## Finding the strain along [100] under uniaxial stress that gives SiS2 (I-42d) a set volume per atom

At which strain along [100] under uniaxial stress would the volume per atom of SiS2 (I-42d) come to 21.22 Å³, within 0.03 Å³? We answered this with PBEsol runs in VASP 6.6.1. The available runs covered -4.5, -3, -1.5 and 0 % and no other settings.

The first run, at 0 %, gave 21.65 Å³.

Because stretching a crystal usually gives it more volume, and the value so far was too high, we moved to −3 %. It gave 21.23 Å³.

This was within the tolerance, and the search ended after two runs.